Using PBEsol in VASP, we search for the thickness of a film with (010) faces at which the density of states near the Fermi level of Hf3TiN2 (Amm2) comes to 0.86 states/eV per atom, allowing a deviation of 0.01 states/eV per atom. The calculations cover only the settings 3.7, 7.5, 11.2 and 15 Å.

The search opens with a run at 15 Å. It yields 0.70 states/eV per atom.

An extreme setting starts the search, and its result falls short of the target. This leaves candidates on one side only. Among them, 7.5 Å comes next and gives 0.86 states/eV per atom.

This meets the target 0.86 states/eV per atom within the tolerance and ends the search after two runs.